### A chosen band gap sought among crystals of space group P-62m that contain selenium

A crystal with a band gap of 1.186 eV, within 0.050 eV, was sought among 10 crystals of space group P-62m that contain selenium. The band gap was calculated for one candidate after another with PBE in GPAW 26.7.0.

The volume per atom of each candidate is known from earlier calculations and is listed below.

```
candidate  volume per atom (Å³)
Hf3P2Se3                  20.93
K5LiSe3                   36.11
Cs5NaSe3                  48.10
K5AgSe3                   37.66
Na2WSe4                   23.92
Tl5AgSe3                  32.32
K5NaSe3                   37.26
Na2ReSe4                  23.15
Rb5AgSe3                  42.61
Na2OsSe4                  22.25
```

Earlier results for crystals of space group P-62m that contain selenium show that those with a larger volume per atom mostly have a larger band gap, and this was used to guide the choice of candidates.

A value of 0.000 eV was obtained for Na2ReSe4, the first candidate. To bring the result up, Rb5AgSe3 was taken next, as its volume per atom of 42.61 Å³ is larger. It gave 0.850 eV. Too low a result was obtained, and the next candidate, Cs5NaSe3, was picked for its larger volume per atom of 48.10 Å³. Its result is 1.179 eV. This crystal is therefore the one that was looked for, and the search was ended there.